The aim is to find the biaxial strain in the (100) plane at which TiCrMo2B4 (Amm2) attains a volume per atom of 9.745 Å³, to within 0.030 Å³. Calculations with PET-OMat-S in UPET provide the answer. We restrict the runs to -2, -1, 0, +1 and +2 %, and no intermediate settings are computed.

At +1 %, the first calculation yields 10.040 Å³. The value so far is too high. Since stretching a crystal usually gives it more volume, the search moves to −1 %, which gives 9.752 Å³. This meets the target of 9.745 Å³ within the tolerance, so no further runs are needed.